Target: transverse strain of YTaO4 (P2/c) equal to 0.519 % ± 0.070 %, varying the strain along [001] under uniaxial stress. Method: PET-OMAD-S, run in UPET 0.3.1. Calculations are available only at the following settings: -2, -1, +1 and +2 %.

The first run, at -2 %, gives 0.672 %. Present result: too high. Relevant relation: a crystal that is stretched in one direction usually shrinks across it. Next setting: -1 %. Result at -1 %: 0.333 %. The target 0.519 % is bracketed by the results for the adjacent settings -2 % and -1 %, and neither result is within the tolerance. Of the two, -2 % comes closer, at 0.672 %. Interpolating linearly, the target would be reached near -1.5 %.